We want to find, among 10 crystals that contain gallium, a crystal with a minimum direct gap of 1.1 eV, allowing 0.1 eV either way. The minimum direct gap is calculated for one candidate after another with PBEsol in GPAW. Before these calculations, the crystal structures had been relaxed with a different method, PBE. Here is the mean atomic mass of each candidate, known before the search begins.

<table>
<tr><th>candidate</th><th>structure</th><th>mean atomic mass (u)</th></tr>
<tr><td>Ga2B3As2N3</td><td>Cm</td><td>36.37</td></tr>
<tr><td>Sc2AlGaO6</td><td>R3</td><td>28.26</td></tr>
<tr><td>Sr2GaAgO4</td><td>P4/mmm</td><td>52.10</td></tr>
<tr><td>Ga4B3P7</td><td>Cm</td><td>37.72</td></tr>
<tr><td>VGaO4</td><td>Pmc2_1</td><td>30.78</td></tr>
<tr><td>Ga5SbP4</td><td>Imm2</td><td>59.43</td></tr>
<tr><td>Al2Ga2As3P</td><td>Cm</td><td>56.14</td></tr>
<tr><td>GaN</td><td>zinc blende</td><td>41.87</td></tr>
<tr><td>ScAl2GaN4</td><td>Pm</td><td>28.08</td></tr>
<tr><td>Ga6As5P</td><td>Cm</td><td>68.66</td></tr>
</table>

For crystals that contain gallium, earlier results suggest that a higher mean atomic mass usually goes with a smaller minimum direct gap. This helps us decide which candidate to try.

We start with Ga6As5P. The calculation gives 0.4 eV. Since the value falls short, we look for a lower mean atomic mass. Ga5SbP4 has 59.43 u, and its result is 0.5 eV. The result is below the target. Following the rule of thumb, we move to a lower mean atomic mass and choose Sr2GaAgO4 (52.10 u), which gives 1.6 eV. From a linear estimate through the last two points, the target lay near a mean atomic mass of 55.43 u. The nearest candidate left was Al2Ga2As3P, with 56.14 u. Its result was 0.8 eV. The search is now finished, and it has not found the crystal we were after. From the rule behind the search and the values computed so far, the mean atomic mass should fall between 52.10 u and 56.14 u. Checking the remaining candidates shows that none of them is in this range. The nearest result came from Al2Ga2As3P, at 0.8 eV.